For Al2TeSe (single layer), we need the share of Se replaced by S at which its mean nearest-neighbour distance comes to 2.4967 Å within 0.0030 Å. We find it with PBEsol runs in VASP 6.6.1. Runs can only be done at 0, 33.3, 66.7 and 100 %.

First, at 0 %: 2.5496 Å. Because the first run already sat at one end of the range and came out too high, the search can only move to one side. With 33.3 %, the result is 2.5062 Å.

Not far enough yet. The next run, at 66.7 %, yields 2.4981 Å. The target of 2.4967 Å is thus met within the tolerance after three runs.

All runs, in the sequence in which they were carried out, are collected here.

```
share replaced (%)  mean nearest-neighbour distance (Å)
0                                                2.5496
33.3                                             2.5062
66.7                                             2.4981
```